### A screen of crystals of space group I-4 for a chosen density

We sought, among 9 crystals of space group I-4, one with a density of 6.69 g/cm³, within 0.09 g/cm³. The density was calculated for one candidate at a time, using TM in VASP 6.6.1.

For every candidate, the mean atomic mass is available beforehand, as listed below.

\begin{tabular}{lr}
\hline
candidate & mean atomic mass (u) \\
\hline
AlCd2CuSe4 & 79 \\
AlCuHg2Se4 & 101 \\
SiSnPb2Sb4 & 131 \\
AlCdCuHgSe4 & 90 \\
MgHgPb2As4 & 117 \\
BaSrAgSbO6 & 55 \\
LaLuNb2S8 & 63 \\
Al4SeC2S & 30 \\
Ga2CuAgSe4 & 78 \\
\hline
\end{tabular}

Among crystals of space group I-4, a higher mean atomic mass has mostly gone with a higher density in earlier results. The search was guided by this relation.

We began with AlCd2CuSe4, whose density comes out as 5.33 g/cm³. The result falls short of the target. Moving to a higher mean atomic mass, we calculated MgHgPb2As4 (117 u) and obtained 6.67 g/cm³. Since its value matches the target of 6.69 g/cm³ within the tolerance, this crystal is the one that was looked for.